The aim is to find the pressure that brings the density of LiCd2Ge (F-43m) to 7.143 g/cm³, within 0.020 g/cm³. Each run is an r2SCAN+D3(BJ) calculation in GPAW. For reference, the available settings are 0, 1.5, 3 and 4.5 GPa, and no others.

We begin at 0 GPa, which gives 6.690 g/cm³. A value that is too low calls for a change of setting, and pressure raises the density. The next choice is 3 GPa, with a result of 7.003 g/cm³. From the last two runs, a linear estimate gives roughly 4.3 GPa. The next run is at 4.5 GPa, the nearest available setting, with a result of 7.142 g/cm³. This lies within the tolerance, so the search ends after three runs.